Using PBE in VASP 6.6.1, I went through 12 crystals of space group Immm that contain platinum one at a time to find one with a density of states near the Fermi level of 0.41 states/eV per atom, allowing 0.07 states/eV per atom. Earlier calculations had given the mean nearest-neighbour distance for every candidate, listed below.

\begin{tabular}{lr}
\hline
candidate & mean nearest-neighbour distance (Å) \\
\hline
Pd3Pt2 & 2.7802 \\
Co2PtSi6 & 2.3455 \\
Pt2Ir & 2.7572 \\
CoPt2Si6 & 2.3668 \\
Ni2Pt & 2.5775 \\
Al6Co2Pt & 2.4600 \\
VPt2 & 2.7035 \\
Pt2Ru & 2.7278 \\
Fe2CoPt & 2.4781 \\
Pt2Mo & 2.7458 \\
Pt2Rh & 2.7563 \\
Pt2Os & 2.7258 \\
\hline
\end{tabular}

I relied on a trend seen in earlier results for crystals of space group Immm that contain platinum: a larger mean nearest-neighbour distance mostly came with a higher density of states near the Fermi level.

The search began with Pt2Os, for which I got 1.37 states/eV per atom. Too high, so I moved to a smaller mean nearest-neighbour distance and tried Al6Co2Pt, whose mean nearest-neighbour distance is 2.4600 Å. The result was 0.60 states/eV per atom. A linear estimate from the previous two results put the target at a mean nearest-neighbour distance near 2.3944 Å. Next was CoPt2Si6, whose mean nearest-neighbour distance of 2.3668 Å was the closest left, and it came out at 0.18 states/eV per atom. After three runs, I stopped the search with nothing found. The target was 0.41 states/eV per atom. The results and the search rule put the wanted mean nearest-neighbour distance between 2.3668 Å and 2.4600 Å, and no candidate left untried had a mean nearest-neighbour distance there. The nearest we got was Al6Co2Pt, with 0.60 states/eV per atom.